The density of BeCdSeS (P3m1) is to be brought to 4.56 g/cm³, within 0.01 g/cm³, by choosing the biaxial strain in the (0001) plane. Calculations use PET-OMat-S in UPET 0.3.1. Only the settings -3.6, -2.4, -1.2 and 0 % are available for calculation.

At 0 %, the first run yields 4.49 g/cm³.

The last result was too low. The relevant physical fact is that stretching a crystal usually lowers its density. Accordingly, -1.2 % was chosen next. This run gave 4.57 g/cm³. The target is met within the tolerance. The search ends with this run.